At what biaxial strain in the (100) plane does the volume per atom of SnO2 (rutile) reach 12.64 Å³, within 0.01 Å³? This is determined by calculations with vdW-DF-C09 in SIESTA. Only the settings -0.75, 0, +0.75 and +1.5 % are available for runs.

The search begins at +0.75 %, with a result of 12.68 Å³. The value obtained is too high. Physically, stretching a crystal usually gives it more volume. The search accordingly proceeds to -0.75 %, with a result of 12.58 Å³. The last two runs, joined by a straight line, point to about +0.15 %. At 0 %, the nearest setting available, the result is 12.64 Å³. The result lies within the tolerance of the target value, so the search is complete after three runs.